Search for a target ionisation energy among films that contain tellurium

We sought the crystal among 12 films that contain tellurium whose ionisation energy is 4.95 eV, within 0.05 eV. The ionisation energy was calculated for one candidate at a time with PBEsol in VASP 6.6.1. The table below lists the mean nearest-neighbour distance of each candidate, taken from earlier calculations.

| candidate | crystal structure | film | mean nearest-neighbour distance (Å) |
|---|---|---|---|
| Sn2TeSe(11-20) | R-3m | 8.6 Å | 2.8217 |
| HfPt2TeSe5(010) | Cm | 3.8 Å | 2.4436 |
| GaAgTeSe(11-20) | P3m1 | 3.8 Å | 2.4967 |
| Mg2HgTe2Se(100) | Imm2 | 4.5 Å | 2.6505 |
| Zn5TeSe2S2(11-20) | R3m | 7.9 Å | 2.3520 |
| Hg5TeSe2S2(100) | Imm2 | 8.7 Å | 2.5674 |
| Mg3ZnCd2Te6(010) | Cm | 13.6 Å | 2.7092 |
| BaTe(110) | rock salt | 14.7 Å | 3.3994 |
| Mg4HgTe5(100) | I-4 | 15.3 Å | 2.7319 |
| LaSbTe(100) | P4/nmm | 4.4 Å | 3.0353 |
| TeO2(001) | P4_32_12 | 11.2 Å | 1.9011 |
| CdPbTe2(11-20) | R-3m | 8.8 Å | 2.8599 |

In earlier results for films that contain tellurium, crystals whose mean nearest-neighbour distance is larger mostly have a lower ionisation energy. We rely on this trend when selecting candidates.

Mg4HgTe5(100) was calculated first and gave an ionisation energy of 5.57 eV.

Since the value was above the target, we chose a crystal with a larger mean nearest-neighbour distance. The choice was LaSbTe(100), at 3.0353 Å, which gave 4.92 eV.

It is therefore the crystal that was looked for. The search required two runs.